Which strain along the line at right angles to a shortest lattice vector under uniaxial stress brings the ionisation energy of AlHO2 (single layer) to 5.79 eV, within 0.01 eV, can be answered with PBE calculations in VASP 6.6.1, and that is what was done here. Before these calculations, all structures had been relaxed with PBEsol. We can run the calculation at -1.2, 0, +1.2 and +2.4 % and at no other setting.

Starting at 0 %, the calculation yields 5.72 eV. That is lower than wanted. To find out in which direction to move, a second run was done at +1.2 %, with the result 5.75 eV. Following a linear estimate based on the last two runs, the target lies near +2.8 %. The nearest available choice, +2.4 %, gives 5.79 eV. The result is within the tolerance, which ends the search after three runs.